The task is to find which of 13 films with (110) faces has an ionisation energy of 8.27 eV, within 0.20 eV. The ionisation energy is calculated for one candidate at a time with PBE in Quantum ESPRESSO 7.5.

Values of band gap for each candidate, from earlier calculations, are listed below.

```
candidate      crystal structure                    film  band gap (eV)
Sc4AlN5(110)              I4/mmm                   4.5 Å          0.817
Pb6SeS5(110)                P2/m                   3.7 Å          0.719
K2SiF6(110)                    –  12 Å, F at the surface          6.700
SiO2(110)                 rutile                  12.0 Å          3.963
Lu2Si2O7(110)               C2/m                   5.3 Å          3.658
CdS(110)             zinc blende                  16.5 Å          1.343
GeSn(110)            zinc blende         8.8 Å, H-capped          0.558
Na2HgO2(110)                   –  7 Å, Hg at the surface          1.965
NaCl(110)              rock salt                  14.1 Å          4.299
KAg3Se2(110)                C2/m                   4.2 Å          2.111
NaAgO(110)          half-Heusler                   6.0 Å          0.463
Ba2S3(110)                I4_1md                   6.5 Å          1.709
Cs2LiCl3(110)               Cmcm                  12.6 Å          4.342
```

The selection uses a trend from earlier results for films with (110) faces: where the band gap is larger, the ionisation energy is mostly higher.

The first candidate is GeSn(110). Its ionisation energy comes out as 4.55 eV. Below target. Next is Cs2LiCl3(110), with a larger band gap (4.342 eV). Result: 5.57 eV. Since the value is below the target, K2SiF6(110) is chosen next for its larger band gap of 6.700 eV. It yields 8.29 eV. This crystal is the one sought, and the search ends.